We search 11 point defects in crystals that contain selenium for one whose change in volume per atom equals −0.49 % within 0.10 %. Each candidate in turn gets a calculation with PBE+D3(BJ) in GPAW 26.7.0.

For each candidate, the distance to the site's neighbours is already known from earlier calculations:

```
candidate	crystal structure	defect	mean distance to neighbours (Å)
TaMoSe3S	P3m1	P-doped, cell of 24 atoms	2.4464
WMoSeS3	P3m1	4.17% P	2.4223
SiSe2	Ibam	8.33% B	2.0784
TaWSeS3	P3m1	25% Nb	2.5107
Bi4Se3	R-3m	S-doped, cell of 28 atoms	2.7861
ZrTiSe2S2	P3m1	I-doped, −3% biaxial strain in the (0001) plane, cell of 24 atoms	2.8957
ZrHf3Se3S5	Pm	P-doped, cell of 24 atoms	2.5417
In2SeS	P-6m2	25% Si, +0.8% biaxial strain in the (0001) plane	2.4855
TaSe2	P6_3/mmc	Te-doped, cell of 24 atoms	2.7906
GaInTeSe	P3m1	Ge-doped, cell of 32 atoms	2.7182
Ga2In2SeS3	P3m1	Hg-doped, +1.5% biaxial strain in the (0001) plane, cell of 32 atoms	2.7080
```

Earlier results for point defects in crystals that contain selenium guide the search. In these crystals, the change in volume per atom is mostly larger when the distance to the site's neighbours is larger. For SiSe2 with 8.33% B, the first candidate, the calculated change in volume per atom is −1.59 %. This is too low, so the next candidate has a larger distance to the site's neighbours: WMoSeS3 with 4.17% P, with 2.4223 Å. It gives −0.50 %. That matches the target of −0.49 %, and the search stops after two runs.